## Finding the pressure that gives YGaIn2N4 (Pm) a chosen mean nearest-neighbour distance

The question here is at which pressure the mean nearest-neighbour distance of YGaIn2N4 (Pm) reaches 2.0749 Å, to within 0.0020 Å. We answer it with MACE-MPA-0 calculations in MACE. The calculations can only be run at the following settings: 0, 1.5, 3 and 6 GPa.

At 0 GPa, the starting point, the calculation yields 2.0944 Å.

The result so far is too high. Since pressure usually brings the atoms closer together, the next setting should lie on the side that corrects this, so we ran 1.5 GPa, which gave 2.0850 Å.

A linear estimate from the last two runs puts the target at roughly 3.1 GPa. The nearest setting available is 3 GPa, and the run there yields 2.0762 Å.

That is close enough to the target of 2.0749 Å, and no further runs were needed. In total the search took three runs.

All runs mentioned so far appear below, listed in the order they were made.

| pressure (GPa) | mean nearest-neighbour distance (Å) |
|---|---|
| 0 | 2.0944 |
| 1.5 | 2.0850 |
| 3 | 2.0762 |